Target: a mean nearest-neighbour distance of 2.526 Å, give or take 0.030 Å. Candidates: 16 crystals of four elements. Method: PBEsol in the unnamed plane-wave code, one crystal per run. Known beforehand, the mean atomic mass of the candidates:

```
candidate    structure  mean atomic mass (u)
Ba2ScAl3O8          P3                  37.8
BaSrTe4O12        Amm2                  51.5
InAgTeSe          Pmm2                 107.3
GeSnPb3C3         P3m1                 106.1
GaIn2SbAs2        P3m1                  95.2
Zn2Pb2Te3Se       Pmmm                 125.9
ZnGa2SiO6       P4/mmm                  32.9
TiAlCoIr          P4mm                  81.5
Ba3SrMo4O16         P1                  47.5
Cd5TeSe2S2       I-4m2                  91.2
KNa2AuO2          I4mm                  52.3
Fe6Ni3IrRu2       Cmmm                  75.5
YAlInN3           P3m1                  45.5
Ti2SiGeO8        I-4m2                  27.0
CsErSe3S          Aem2                  94.9
MgCd3Cu2O6        P31m                  48.7
```

In earlier results for crystals of four elements, mean atomic mass and mean nearest-neighbour distance mostly rise together: a higher mean atomic mass, a larger mean nearest-neighbour distance. That tells us where to look.

Ba3SrMo4O16 first. Its mean nearest-neighbour distance is 1.921 Å. Too low. So next a crystal with a higher mean atomic mass: GaIn2SbAs2, whose mean atomic mass is 95.2 u. It gives 2.613 Å. Join the last two results with a straight line and the target falls at a mean atomic mass near 89.2 u. We take Cd5TeSe2S2, with 91.2 u, and get 2.603 Å. The result is above the target, so we move to a lower mean atomic mass. TiAlCoIr has 81.5 u and gives 2.542 Å. So this is the crystal we were looking for.